**Search over share of Ga replaced by Al for a target lattice parameter a in Ga2O3 (C2/m)**

The target is a lattice parameter a of 12.0743 Å for Ga2O3 (C2/m), with a tolerance of 0.0300 Å. We vary the share of Ga replaced by Al and compute each setting with PBE in the unnamed code. The setup permits runs at 0, 25, 50, 75 and 100 %. No intermediate or further settings enter the calculation.

We begin with a run at 50 %. It gives 12.2712 Å. This is too high, and one run does not show which way to go, so we make a second run at 75 %. It gives 12.0953 Å. The value falls within the tolerance. We stop the search.